### Which pressure gives KCdCO3F (P-6m2) the lattice parameter c we want?

I want the lattice parameter c of KCdCO3F (P-6m2) to come to 4.396 Å, within 0.006 Å, and I search for the pressure that achieves this with PET-MAD-S 1.6 calculations in UPET. Keep in mind that the calculations cover just 0, 1.5, 3 and 6 GPa. Values in between were not computed.

Starting at 0 GPa, I obtain 4.441 Å.

The current result is too high. I use the fact that pressure usually shortens the lattice parameters to choose the side, and run 3 GPa. The result is 4.381 Å.

0 GPa and 3 GPa enclose the target, so 1.5 GPa comes next. It gives 4.409 Å.

No setting reaches the target within the tolerance. The neighbouring settings 1.5 GPa and 3 GPa give results on either side of 4.396 Å, but neither is close enough. The closest is 1.5 GPa, with 4.409 Å. A straight line between the two results reaches 4.396 Å at about 2.2 GPa.